Which of 9 crystals of space group C2/m reaches a minimum direct gap of 3.0 eV, within 0.1 eV? Each candidate is calculated in turn with PBE in GPAW. The geometries come from an earlier relaxation with r2SCAN.

Already known for each candidate is the mean atomic mass, listed as follows.

```
candidate  mean atomic mass (u)
CdPb3Se4                 131.24
MgZnO2                    30.42
Sr2HfPbO6                 65.69
ZrSi2GeO8                 29.00
Y2Si2O7                   31.45
SiSn3O8                   42.68
TiGe3O8                   32.81
LaTaPb2O6                 83.03
Sr2HfSnO6                 56.84
```

Since earlier results for crystals of space group C2/m mostly pair a higher mean atomic mass with a smaller minimum direct gap, the search is steered accordingly.

The calculation for MgZnO2, taken first, yields 2.5 eV. The result is too low, which points to a lower mean atomic mass. The next candidate is therefore ZrSi2GeO8, with a mean atomic mass of 29.00 u, and it gives 3.0 eV. This crystal matches the target, and the search ends here.